Calculations with PBEsol in VASP 6.6.1 determine which share of Sb replaced by As brings the transverse speed of sound of NbFeSb (half-Heusler) to 3.20 km/s, within 0.02 km/s. For this search, runs are limited to 0, 25, 50, 75 and 100 %.

The first run, at 25 %, gives 3.23 km/s. The result exceeds the target, and one run gives no direction. The second run, at 75 %, yields 3.41 km/s. Since the result moved away from the target, the search turns to 0 %. It gives 3.15 km/s. The target of 3.20 km/s lies between the results for 0 % and 25 %, two neighbouring settings, but neither result is within the tolerance. The search ends without a match. The closest result is 3.23 km/s, from 25 %. A straight line between the two results reaches 3.20 km/s at about 16 %.